Calculations with PBE+D3(BJ) in VASP were used to determine the biaxial strain in the (0001) plane at which BN (wurtzite) attains a density of 3.457 g/cm³, within 0.007 g/cm³. Within this study, runs can be made at -0.75, 0, +0.75 and +1.5 % and at no other setting.

Starting from 0 %, we obtain 3.505 g/cm³.

At this stage the result was too high. It is known that stretching a crystal usually lowers its density, so +1.5 % was chosen next, giving 3.407 g/cm³.

Linear estimation from the last two results places the target near +0.73 %, so we ran +0.75 %, which yields 3.455 g/cm³.

No further settings were tried, as this value falls within the tolerance. The search thus required three runs.